The question is at which biaxial strain in the (0001) plane the band gap of Ga3InSe2S2 (P3m1) reaches 1.451 eV, within 0.010 eV. I answered it with TPSS calculations in VASP 6.6.1. Before these calculations, the structures had been relaxed with a different method, PBE+D3(BJ). The settings available are -2.25, -1.5, -0.75 and 0 %. No other values can be run.

Starting at 0 %, the run gives 1.091 eV. Too low on the first try, and that try was already at one end of the range. So the remaining candidates all lie on one side, and the next run uses −1.5 %, giving 1.414 eV. Moving on in the same direction, to −2.25 %, gives 1.479 eV. Between −2.25 % and −1.5 % the result passes through 1.451 eV, yet both land outside the tolerance. There is no setting in between to try. Of the two, −2.25 % comes closer, giving 1.479 eV. Interpolating linearly, the target would be reached at roughly −1.93 %.